Finding a target density among crystals that contain oxygen

We look for a density of 4.12 g/cm³, within 0.07 g/cm³, among 9 crystals that contain oxygen. Each candidate is calculated separately. The method is MS-B86bl, the program VASP. The table gives the known mean atomic mass of each candidate.

```
candidate,mean atomic mass (u)
BaTiO3 (R3m),47
MgCd2O3 (P3m1),50
SrCaO2 (P4/mmm),40
SrZrO3 (I4/mcm),45
BaSnO3 (cubic perovskite),61
LiAlO2 (I-42d),16
Si3GeO8 (Pmmm),24
YGaCO (P6_3mc),47
Ca2CuO3 (Immm),32
```

For crystals that contain oxygen, earlier results link mean atomic mass and density. Where the mean atomic mass is higher, the density is mostly higher too. This helps us pick candidates.

The search begins with LiAlO2, which gives 2.63 g/cm³. The value is below the target. Next comes Ca2CuO3, whose mean atomic mass is higher at 32 u. The result is 4.09 g/cm³. This is the crystal we want. It took two runs to find it.